Finding the pressure that gives YOs2ReSi2 (Cmmm) a target lattice parameter c

At which pressure does the lattice parameter c of YOs2ReSi2 (Cmmm) come to 3.806 Å, within 0.001 Å? Calculations with optB86b-vdW in VASP 6.6.1 answer the question. For this question, the data set offers runs at 0, 1.5, 3, 4.5 and 6 GPa and nowhere else.

At 4.5 GPa, the first calculation yields 3.812 Å.

Because the value is too high and pressure usually shortens the lattice parameters, the search chooses 6 GPa next. That run returns 3.806 Å.

This value falls within the tolerance of the target, so the search ends here after two runs.